## Determination of the biaxial strain in the (0001) plane at which CuSbPCl (P3m1) attains a target mean nearest-neighbour distance

The biaxial strain in the (0001) plane at which the mean nearest-neighbour distance of CuSbPCl (P3m1) reaches 2.501 Å, within 0.001 Å, was sought by calculations at the LDA level with VASP 6.6.1. Calculations can be performed only at the following settings: -2.25, -1.5, -0.75 and 0 %.

A first calculation was made at 0 %, yielding 2.508 Å.
So far the result is too high. It is known that stretching a crystal usually moves its atoms apart. Accordingly, -1.5 % is chosen as the next setting, and 2.493 Å is obtained.
A linear estimate from the two most recent runs gives about -0.70 %. Since -0.75 % is the nearest available setting, it was used. The result was 2.501 Å.
The target of 2.501 Å is thus met within the tolerance, and the search is ended after three runs.